A target change in volume per atom among magnesium-doped crystals

Among 11 magnesium-doped crystals, we look for one with a change in volume per atom of −1.30 % ± 0.20 %. Candidates are calculated one by one with r2SCAN+rVV10 in the unnamed plane-wave code.

Each candidate's distance to the site's neighbours, as found in earlier calculations, is given in the table.

```
candidate    crystal structure                      defect  mean distance to neighbours (Å)
HgSe                    P3_221  Mg-doped, cell of 24 atoms                           2.5761
LiH                  rock salt  Mg-doped, cell of 54 atoms                           1.9627
WS2                   P6_3/mmc  Mg-doped, cell of 24 atoms                           2.4803
Al4Ga2Sb5As               P3m1  Mg-doped, cell of 48 atoms                           2.7307
Cu2ZnSnSe4               I-42m  Mg-doped, cell of 32 atoms                           2.5509
PbTe                 rock salt  Mg-doped, cell of 32 atoms                           3.0879
ZrAg5                   P4/mmm  Mg-doped, cell of 24 atoms                           2.9782
GeSb4Te7                 P-3m1  Mg-doped, cell of 48 atoms                           2.9931
Mn2Al                   I4/mmm  Mg-doped, cell of 27 atoms                           2.5021
HfS2                 CdI2 type  Mg-doped, cell of 27 atoms                           2.5817
PbSe                 rock salt  Mg-doped, cell of 32 atoms                           2.8768
```

Earlier results for magnesium-doped crystals show that those with a larger distance to the site's neighbours mostly have a smaller change in volume per atom. This guides the choice.

First candidate: Mg-doped Mn2Al, with 2.57 %. The result is above the target. A larger distance to the site's neighbours is needed, so Mg-doped PbTe (3.0879 Å) comes next and gives −1.35 %. This crystal meets the target −1.30 %, and the search ends.